Search among crystals that contain molybdenum for a given entropy at 298 K

The question is which of 8 crystals that contain molybdenum reaches an entropy at 298 K of 19 J/(K·mol of atoms), within 1 J/(K·mol of atoms). Each candidate is calculated in turn, with PET-OMAD-S in UPET. The candidates, with their known mean atomic mass:

| candidate | structure | mean atomic mass (u) |
|---|---|---|
| NbMo2 | I4/mmm | 95 |
| TaMo3 | Cmmm | 117 |
| WMoPb2O8 | I-4 | 69 |
| MoSi3C4 | P3m1 | 29 |
| TiRu6Mo | P4/mmm | 94 |
| HfMo2 | cubic Laves | 123 |
| TiMo | CsCl type | 72 |
| TaW2Mo | P4/mmm | 161 |

For crystals that contain molybdenum, earlier results link mean atomic mass and entropy at 298 K. A higher mean atomic mass mostly comes with a higher entropy at 298 K. The choice below follows this.

Start with TiMo. The run gives 32 J/(K·mol of atoms). The result is too high. Next is a crystal with a lower mean atomic mass: MoSi3C4, with 29 u. It gives 14 J/(K·mol of atoms). The result is too low. Next is a crystal with a higher mean atomic mass: WMoPb2O8, with 69 u. It gives 28 J/(K·mol of atoms). Search ended. Based on the results so far and the search rule, the wanted crystal should have a mean atomic mass between 29 u and 69 u. No untried candidate lies in this range. The closest result was that of MoSi3C4, with 14 J/(K·mol of atoms).